Objective: find the pressure at which the lattice parameter c of TiWO5 (Pm) reaches 7.341 Å within 0.009 Å. Each run is a PBEsol calculation in VASP 6.6.1. Runs are available only at the following settings: 0, 2.5, 5 and 7.5 GPa.

The initial calculation at 5 GPa yields 7.206 Å. As pressure usually shortens the lattice parameters, a value that is too low indicates on which side to continue. The next run uses 0 GPa and yields 7.336 Å. This meets the target within the tolerance, which concludes the search.